The aim here is to identify, among 11 crystals that contain silicon, a crystal whose density equals 4.6 g/cm³ within 0.2 g/cm³. Candidates are calculated one after another with SevenNet-l3i5 in SevenNet 0.13.0.

The mean atomic mass of each candidate, already known, is listed in the following table.

```
candidate         structure  mean atomic mass (u)
KGaSiO4                P6_3                 28.70
TiSiO4                P-3m1                 23.32
SiSn2C                 P3m1                 69.38
ScZrHf2Si2Ge2            Pm                 86.82
Ni4SiSn               P-6m2                 63.59
VNiSi          half-Heusler                 45.91
LaNbSi2O8             I-4m2                 34.66
CoNi2Si6             I4/mmm                 38.31
Ni2PtSi6              P-3m1                 53.44
GeSiC2                 P3m1                 31.18
Ti2TaSi4Ge2              P2                 59.36
```

In earlier results for crystals that contain silicon, the mean atomic mass and the density mostly rise together, those with a higher mean atomic mass having a higher density. This serves as a guide to the choice.

The first candidate is Ni2PtSi6, for which the density comes out as 6.3 g/cm³.

Since the value exceeds the target, the next candidate should have a lower mean atomic mass. The choice falls on LaNbSi2O8 (34.66 u), which gives 4.7 g/cm³.

The result matches the target of 4.6 g/cm³, so this crystal is the one sought.